Biaxial strain in the (0001) plane and the volume per atom of LaAlH6 (R-3m)

At which biaxial strain in the (0001) plane does the volume per atom of LaAlH6 (R-3m) reach 9.53 Å³, within 0.01 Å³? Calculations with MACE-MPA-0+D3(BJ) in MACE answer this. We can compute results at -0.5, 0, +0.5 and +1 %, and at no other setting.

At 0 %, the first run yields 9.44 Å³. The current result is too low. Because stretching a crystal usually gives it more volume, the search turned to +0.5 %, which gave 9.53 Å³. This matches the target within the tolerance, so the search ends after two runs.